Biaxial strain in the (001) plane and the density of SrCl2 (fluorite)

Search log for SrCl2 (fluorite): which biaxial strain in the (001) plane gives a density of 3.148 g/cm³, with a tolerance of 0.009 g/cm³? Each point is a PBEsol calculation in Quantum ESPRESSO. Available settings for the runs: -2, -1, 0, +1 and +2 %, and no others.

Starting point 0 % yields 3.196 g/cm³. Because stretching a crystal usually lowers its density, a value that is too high means stepping toward +1 %. Result: 3.150 g/cm³. This meets the tolerance. Search finished.